# Control of formation energy in Cs2LiGaF6 (P-3m1) by share of F replaced by H

At what share of F replaced by H does the formation energy of Cs2LiGaF6 (P-3m1) reach −1.1507 eV/atom, within 0.1000 eV/atom? Calculations with PBEsol in the unnamed plane-wave code are used to answer this. Calculations are available only at 0, 16.7, 66.7, 83.3 and 100 %.

We start at 0 %, which gives −2.8502 eV/atom. With the extreme setting already giving too low a value, only settings in one direction are left to test. Next is 16.7 %, with a result of −2.4318 eV/atom. The last two runs, joined by a straight line, point to about 68 %. At 66.7 %, the nearest available setting, the result is −1.1158 eV/atom. This run is within the tolerance, and the search concludes after three runs.